This section describes a search for the strain along [110] under uniaxial stress that brings the band gap of Al2AsP (P-4m2) to 2.082 eV, within 0.005 eV. All runs use HSE06 in PySCF. The atomic positions and cell parameters were fixed at the result of a preceding relaxation with PBE. The set of admissible settings is restricted to -1.5, -1, -0.5 and 0 %.

At −0.5 %, the starting point, the calculation returns 2.052 eV. Being below the target, this result calls for a second run to show the direction of change. At −1.5 %, the value is 1.984 eV. The straight line through the two latest results crosses the target at about −0.06 %. Accordingly, the next run is made at 0 %, the closest available setting. It gives 2.084 eV. This is sufficiently close to 2.082 eV, and the search concludes at this point.